The aim is to find the share of La replaced by Bi at which the band gap of LaInO3 (Pnma) equals 3.315 eV to within 0.020 eV. Calculations were performed with r2SCAN in VASP 6.6.1. The computed settings are restricted to 0, 25, 50, 75 and 100 %.

The search starts at 100 %, with a result of 2.987 eV.

An end setting was used first and its value is too low. Only one side is left to search, and 75 % comes next, with 3.282 eV.

Moving on in the same direction to 50 % gives 3.325 eV.

This is within the tolerance, and the search ends after three runs.